I looked for a crystal with a density of 7.753 g/cm³, within 0.200 g/cm³, among 15 crystals that contain sulfur, working through them one at a time with r2SCAN+D3(BJ) in GPAW. I started from the known mean atomic mass of each candidate, listed in the table below.

| candidate | mean atomic mass (u) |
|---|---|
| ZrSnS4 (P2/m) | 56.4 |
| ZrSn3Se4S4 (P-3m1) | 74.3 |
| WSnSe2S2 (P3m1) | 87.4 |
| Sn4TeSe4S3 (P3m1) | 84.5 |
| PdPtTeS (R3m) | 115.3 |
| HfPtSe3S (P3m1) | 107.1 |
| WMoSe2S2 (P3m1) | 83.6 |
| W2Se3S (Cm) | 106.1 |
| Sn2Se3S (P2/m) | 84.4 |
| In2SeS (Cm) | 85.2 |
| Mo2TeS3 (P3m1) | 69.3 |
| Ga4In4Se7S (P3m1) | 82.7 |
| TaMo3Se3S5 (P3m1) | 72.2 |
| Ga2SeS (P3m1) | 62.6 |
| NbW2MoS8 (Pmm2) | 67.8 |

Since earlier results for crystals that contain sulfur show that a higher mean atomic mass mostly comes with a higher density, I let this guide the choice.

The search began with NbW2MoS8, at 6.192 g/cm³. Being too low, the result pointed to a crystal with a higher mean atomic mass. That was Sn4TeSe4S3, at 84.5 u, with a result of 5.414 g/cm³. Contrary to the rule of thumb, Sn4TeSe4S3 took the value further from the target, which shows that the mean atomic mass does not decide everything. The search went on nonetheless. Since the result was below the target, I moved to HfPtSe3S, with a higher mean atomic mass of 107.1 u, and got 7.791 g/cm³. This is therefore the crystal the search was meant to find, reached after three runs.